I go through 13 crystals of space group I4/mmm one by one, calculating the effective hole mass with PBE in the unnamed plane-wave code, until one is within 0.07 mₑ of 1.39 mₑ. From earlier calculations I already have the band gap of each candidate:

| candidate | band gap (eV) |
|---|---|
| K3Na2Br5 | 4.00 |
| Sr3Ti2O7 | 1.91 |
| Sr3Hf2O7 | 3.68 |
| Sc3Al2N5 | 0.35 |
| Cs2Pb2IBr5 | 1.66 |
| Ba3In2O6 | 0.96 |
| Na4MgTe2Cl2 | 0.73 |
| RbK2Mn2F7 | 1.57 |
| SrPb2F6 | 4.45 |
| YAl2GaN4 | 1.49 |
| Cs2RbF3 | 5.21 |
| SrLi2Nb2O7 | 1.61 |
| Na4LiH5 | 3.65 |

I go by a trend from earlier results for crystals of space group I4/mmm: the ones with a larger band gap mostly also have a larger effective hole mass. I begin with Sc3Al2N5 and get 0.33 mₑ. That is below the target. I move to a larger band gap and take Cs2Pb2IBr5 (1.66 eV), which gives 0.18 mₑ. The result for Cs2Pb2IBr5 moved away from the target, against the rule of thumb, so band gap is not all that counts. I carry on. Since the value is too low, I pick Na4LiH5, whose band gap is larger at 3.65 eV. Result: 0.81 mₑ. Too low. I switch to a larger band gap, choosing SrPb2F6 at 4.45 eV: 5.24 mₑ. Linear estimate: a band gap of about 3.75 eV. Among the remaining crystals Sr3Hf2O7 comes closest at 3.68 eV. It gives 1.45 mₑ. Sr3Hf2O7 meets the target with 1.45 mₑ, after five runs.